Calculations with SevenNet-l3i5+D3(BJ) in SevenNet are used to find the pressure at which the density of K2Na2I2O (I4/mmm) comes to 3.39 g/cm³, within 0.03 g/cm³. The choice of setting is confined to 0, 1, 2 and 4 GPa, as runs cannot be performed anywhere else.

A first run was made at 0 GPa, giving 3.09 g/cm³.

It is known that pressure raises the density. As the current value is too low, 2 GPa is chosen for the next run, and a value of 3.39 g/cm³ is obtained. With 3.39 g/cm³ at 2 GPa, the target is reached within the tolerance after two runs.